**Setting the strain normal to the plane of AlGa2As2P (P3m1) by variation of biaxial strain in the (0001) plane**

Target for this series: a strain normal to the plane of -0.44 % for AlGa2As2P (P3m1), within 0.04 %, by adjusting the biaxial strain in the (0001) plane. Calculations are done with PBE in the unnamed plane-wave code. Calculations could be carried out only at the following settings: -1, -0.5, +0.5 and +1 %.

A first calculation was made at -1 %. It gave 0.45 %. It is known that a crystal that is stretched in a plane usually gets thinner across it. As the present value is too high, the search moved to +0.5 %, which gave -0.22 %. According to a linear estimate based on the last two runs, the target lies at about +0.99 %. The nearest possible setting is +1 %, and it gave -0.43 %. The result agrees with the target of -0.44 % within the tolerance, so no further runs are needed. The search took three runs.

The runs described above are listed below in the order in which they were carried out.

| strain (%) | normal strain (%) |
|---|---|
| -1 | 0.45 |
| 0.5 | -0.22 |
| 1 | -0.43 |